Using UPET at the PET-MAD-S 1.6 level, we search for the biaxial strain in the (0001) plane at which W2Mo (CdI2 type) attains a strain normal to the plane of -0.58 %, to within 0.10 %. No settings other than -1.5, -0.75, +0.75 and +1.5 % were included in the calculations.

At -0.75 %, the first run returns 0.65 %. The present value is too high. Because a crystal that is stretched in a plane usually gets thinner across it, the appropriate next setting is +0.75 %, and this yields -0.60 %.

The result agrees with -0.58 % to within the tolerance, so the search ends here, after two runs in total. The interpolated setting for exactly -0.58 % is approximately +0.726 %.